# Screening of crystals that contain phosphorus for a target maximum zone-centre phonon frequency without LO shift

The search concerns which of 11 crystals that contain phosphorus has a maximum zone-centre phonon frequency without LO shift of 461 cm⁻¹ to within 20 cm⁻¹. Candidates are evaluated one by one using PET-MAD-S 1.6 in UPET.

For each candidate, the bulk modulus obtained in earlier calculations is summarised in the table below.

```
candidate,structure,bulk modulus (GPa)
Ga2PN,P-4m2,122.67
AlGa5As2P4,P3m1,72.71
AlB6P7,R3m,150.33
Ga2In2Bi3P,Pmm2,42.24
B8Sb3As2P3,P3m1,135.08
Hg4PTe2Br,Pmm2,30.75
GaBAsP,Pmm2,104.43
GaInSbP,Pmm2,55.32
Ga5As2P3,R3m,71.74
Ca2PCl,P3m1,39.35
GaTlAsP,Pmm2,60.64
```

The choice of candidates is guided by earlier results for crystals that contain phosphorus, in which those with a higher bulk modulus mostly show a higher maximum zone-centre phonon frequency without LO shift.

1. Calculation of the first candidate, Ga2In2Bi3P, gives 295 cm⁻¹.
2. Since this result is too low, a crystal with a higher bulk modulus is selected next: Ga5As2P3, with 71.74 GPa, which gives 374 cm⁻¹.
3. Linear estimation based on the last two results indicates a bulk modulus of roughly 104.23 GPa. The candidate nearest to this, GaBAsP at 104.43 GPa, results in 648 cm⁻¹.
4. A straight line through the last two results places the target at a bulk modulus of about 82.12 GPa. Of the remaining candidates, AlGa5As2P4 (72.71 GPa) lies closest and gives 467 cm⁻¹.

With this value, the target of 461 cm⁻¹ is reached, and this crystal was taken as the answer after four runs.